At what biaxial strain in the (11-20) plane does the density of Nb2AlC (P6_3/mmc) come to 6.45 g/cm³, within 0.02 g/cm³? Calculations with PET-OMat-S in UPET 0.3.1 answer this. The available settings are limited to -2, -1, 0, +1 and +2 %.

We start at 0 % and get 6.30 g/cm³. Our current value is too low, and stretching a crystal usually lowers its density. The search therefore moves to -2 %, which gives 6.46 g/cm³. This lies within the tolerance around the target of 6.45 g/cm³, and the search stops after two runs.